**Search over biaxial strain in the (001) plane for a target mean nearest-neighbour distance in CuAu3Sn4 (C2/m)**

For CuAu3Sn4 (C2/m), runs with PBE in VASP 6.6.1 search for the biaxial strain in the (001) plane that brings the mean nearest-neighbour distance to 2.743 Å, within 0.003 Å. Runs are possible only at -3, -2, -1 and 0 %.

A first calculation at 0 % returns 2.763 Å. The value so far is too high. Since stretching a crystal usually moves its atoms apart, the next run moves to -2 %, which gives 2.733 Å. Drawing a straight line through the last two points puts the target near -1.3 %, so -1 % comes next and gives 2.750 Å. Outcome: no setting qualifies. The target, 2.743 Å, sits between the results for the adjacent settings -2 % and -1 %, and both miss the tolerance. Best is -1 %, at 2.750 Å. A linear estimate places the target near -1.4 %.